Screening crystals that contain cobalt by density

Task: among 11 crystals that contain cobalt, find one with a density of 7.2 g/cm³, within 0.2 g/cm³. Each candidate is calculated separately with PET-OMat-S in UPET. The mean atomic mass of each candidate is already known and is listed below:

| candidate | structure | mean atomic mass (u) |
|---|---|---|
| Co2ReMoP2 | Pmn2_1 | 77.00 |
| In2Co | C2/c | 96.19 |
| Mn3Fe8Co | R32 | 55.88 |
| Co2RhW | P4/mmm | 101.15 |
| CrCoSi | P6_3/mmc | 46.34 |
| Co5NiCu2 | P4/mmm | 60.06 |
| NbAl2Co8W | P3m1 | 66.85 |
| Mg4CdCoO6 | P-3m1 | 30.38 |
| FeCoB2 | Pmc2_1 | 34.10 |
| Li6CoSb2 | P-62m | 38.23 |
| Al2Co5Cu | P3m1 | 51.52 |

Earlier results for crystals that contain cobalt show that those with a higher mean atomic mass mostly have a higher density, and this guides the choice.

The first candidate is NbAl2Co8W, with a density of 9.2 g/cm³. With the value above the target, Al2Co5Cu is chosen for its lower mean atomic mass of 51.52 u. It yields 7.3 g/cm³. That is within the tolerance, so this crystal is the answer, found after two runs.